# Finding the biaxial strain in the (001) plane at which CsPH2O4 (P2_1/m) reaches a target density

We seek the biaxial strain in the (001) plane at which the density of CsPH2O4 (P2_1/m) reaches 3.216 g/cm³ within 0.005 g/cm³, using calculations with PET-MAD-S 1.6 in UPET. The accessible settings are limited to -0.75, 0, +0.75 and +1.5 %.

The calculation at 0 % comes first and gives 3.285 g/cm³. +1.5 % is chosen next because the value is too high and stretching a crystal usually lowers its density. It gives 3.218 g/cm³. This is within tolerance of the target, and the search ends.